The task is to locate the strain along [001] under uniaxial stress for which the volume per atom of La2Zr2O7 (Fd-3m) equals 13.982 Å³, with a tolerance of 0.007 Å³. All runs use PBEsol in VASP 6.6.1. Calculations are available only at -2.4, -1.6, -0.8 and 0 %, so the question can be answered only for these settings.

The first run, at -2.4 %, gives 13.932 Å³. Given that stretching a crystal usually gives it more volume, and that the present value is too low, the setting -0.8 % follows. Its result is 14.024 Å³. The last two runs, joined by a straight line, point to roughly -1.53 %. Since -1.6 % is the nearest setting available, it is calculated next and gives 13.978 Å³. That value is acceptable, and the search is complete.